We want the biaxial strain in the (0001) plane at which the minimum direct gap of TiSi4C5 (R3m) comes to 0.97 eV, give or take 0.01 eV, and we are finding it with GFN1-xTB in tblite. Runs are only possible at -2, -1, 0, +1 and +2 %.

Starting from 0 %, we get 0.89 eV. Too low so far. To see which way the value moves, we ran a second point at +2 % and got 0.97 eV. That result falls inside the tolerance, which completes the search.